**Finding the thickness of a film with (11-20) faces that gives FeNi (WC type) its wanted net spin moment per atom**

For FeNi (WC type), we search for the thickness of a film with (11-20) faces that brings the net spin moment per atom to 1.781 μB, within 0.005 μB. Each run uses r2SCAN in VASP. Before these calculations, the crystal structures were relaxed with PBEsol. Only the settings 4.9, 6.2, 7.4 and 8.6 Å are available for a run, and the search stays within them.

The first run, at 6.2 Å, gives 1.864 μB. Too high, and with only one run we cannot yet choose a direction. At 8.6 Å, the second run yields 1.780 μB. The result falls within the tolerance, which completes the search.